Which of 11 crystals of space group P-3m1 has a minimum direct gap of 4.93 eV, within 0.06 eV? I calculated the minimum direct gap for one candidate at a time, using r2SCAN+D3(BJ) in VASP. Below is the volume per atom of each candidate, taken from earlier calculations.

| candidate | volume per atom (Å³) |
|---|---|
| ZrSeS | 24.0 |
| Mg2Sc2Te2S3 | 25.7 |
| BaCd2As2 | 27.2 |
| HfSn4Se10 | 26.1 |
| Mo2Se3S | 19.8 |
| Mg2Al2Se5 | 22.9 |
| Bi4As2Se3 | 27.9 |
| Mg3H4O5 | 8.0 |
| HfSnSe4 | 25.7 |
| Bi4P2Se3 | 27.0 |
| Bi4Sb2Se3 | 30.1 |

Earlier results for crystals of space group P-3m1 point to a rule that holds for most of them: a larger volume per atom goes with a smaller minimum direct gap. The candidates were picked on that basis.

The search begins with HfSnSe4, whose minimum direct gap is 1.36 eV.

Below the target. Mo2Se3S has a smaller volume per atom, 19.8 Å³, and gives 1.47 eV.

The value is too low, so a smaller volume per atom is needed. Mg3H4O5, at 8.0 Å³, gives 4.91 eV.

That meets the target of 4.93 eV, and the search stops after three runs.